At which pressure does the volume per atom of Ta (bcc) reach 18.116 Å³, within 0.020 Å³? To answer this, calculations with revPBE in GPAW are run at several settings. Runs can be made at 0, 1.5, 3 and 4.5 GPa, but not at values in between or beyond these.

At 0 GPa, the initial run gives a value of 18.527 Å³. The result up to this point is too high. It is known that pressure lowers the volume per atom, so the setting has to be shifted accordingly, and with 1.5 GPa the calculation gives 18.384 Å³.

A linear estimate from the last two runs places the target at roughly 4.3 GPa, so the next run is at the nearest available setting, 4.5 GPa. It gives 18.110 Å³. The result is close enough to the target value of 18.116 Å³ to fall within the tolerance, and the search is complete after three runs.